For AlAs (zinc blende), the strain along [110] under uniaxial stress is varied until the mean nearest-neighbour distance comes within 0.0010 Å of 2.4301 Å. All runs use LDA in GPAW. Calculations can be run at -3, -1.5, 0, +1.5 and +3 % and at no other settings.

The first run, at -3 %, gives 2.4203 Å. So far the result is too low. Since stretching a crystal usually moves its atoms apart, the search moves to 0 %. The value there is 2.4406 Å. A straight line through the last two runs reaches the target at about -1.6 %. The nearest available setting is -1.5 %. It gives 2.4302 Å. The search ends here, after three runs. The result is within the tolerance.